Which of 12 crystals of space group Pm had a transverse speed of sound of 3.08 km/s, within 0.10 km/s? To find out, we calculated the transverse speed of sound of one candidate at a time, using PET-MAD-S 1.6 in UPET. The table below lists the mean atomic mass of each candidate, which was already known before the search.

| candidate | mean atomic mass (u) |
|---|---|
| TiW2MoGe8 | 91.04 |
| Si6Ge4SnPbC4 | 52.06 |
| Pt2Te2SeS | 126.07 |
| NbAl3Cu3Mo | 57.55 |
| Zn3CdSeS3 | 60.46 |
| ZrTi3Si3Ge | 48.96 |
| YSc3Al2N6 | 30.15 |
| In3Tl5C6 | 102.74 |
| Hf2Te3Se | 136.46 |
| ZnHg3TeSe2S | 123.09 |
| Si2Ge9C5 | 48.12 |
| MgZnCd2TeS3 | 67.29 |

Among crystals of space group Pm, a higher mean atomic mass had mostly gone together with a lower transverse speed of sound in earlier results. This pattern helped us decide which candidate to try. The search started with Zn3CdSeS3. The calculation gave 2.39 km/s. The result was below the target. We therefore picked YSc3Al2N6, with a lower mean atomic mass of 30.15 u, and got 4.71 km/s. A straight line through the last two results put the target at a mean atomic mass of about 51.45 u. Of the candidates left, Si6Ge4SnPbC4 came nearest (52.06 u), and it gave 3.27 km/s. Using a linear estimate from the last two results, we expected the target at a mean atomic mass of about 54.95 u. Among the remaining candidates, NbAl3Cu3Mo was nearest, at 57.55 u. It gave 3.12 km/s. The value lay within the tolerance, so this crystal was the one, and the search was complete after four runs.